The biaxial strain in the (0001) plane required for a chosen density in CdAs2O6 (P-31m)

Question: at which biaxial strain in the (0001) plane does the density of CdAs2O6 (P-31m) reach 6.11 g/cm³, within 0.01 g/cm³? We answer it with calculations using LDA in SIESTA. The available settings are -1.5, -0.75, 0, +0.75 and +1.5 %. There are no runs at any other setting.

The first calculation, at +1.5 %, yields 5.92 g/cm³. We know that stretching a crystal usually lowers its density. With the current value too low, that points to +0.75 %, and the run there gives 5.97 g/cm³. Draw a straight line through the last two points: it hits the target near -1.35 %. We take -1.5 %, the closest setting, and get 6.11 g/cm³. That is close enough to 6.11 g/cm³, within the tolerance, so the search ends after three runs.